### Screening crystals that contain copper for a target maximum atomic spin moment

Target: a maximum atomic spin moment of 2.669 μB, within 0.070 μB, among 8 crystals that contain copper. Candidates are computed in turn with AM05 in VASP. The structures were relaxed beforehand with PBE, a different method. Each candidate's density of states near the Fermi level, taken from earlier calculations:

| candidate | DOS within 0.2 eV of the Fermi level (states/eV per atom) |
|---|---|
| Co5Cu3 (P-6m2) | 0.85 |
| Co2Ni3Cu2 (R3m) | 1.07 |
| CoCu (P3m1) | 0.83 |
| Fe4Ni2Cu (R-3m) | 1.17 |
| Al3CoCuRu (Amm2) | 0.48 |
| MgTiCu2 (P4/mmm) | 0.76 |
| V2CuAuTe4 (P-6m2) | 0.94 |
| RbAlCuN2 (P-4m2) | 0.56 |

For crystals that contain copper, earlier results suggest that the maximum atomic spin moment is mostly larger where the density of states near the Fermi level is higher, so the choice follows the density of states near the Fermi level.

1. MgTiCu2 comes first. Its maximum atomic spin moment is 0.288 μB.
2. Since the result falls short of the target, the next candidate is chosen with a higher density of states near the Fermi level. This is Fe4Ni2Cu, with a density of states near the Fermi level of 1.17 states/eV per atom, and its calculation yields 2.713 μB.

The result meets the target of 2.669 μB, which ends the search with this crystal.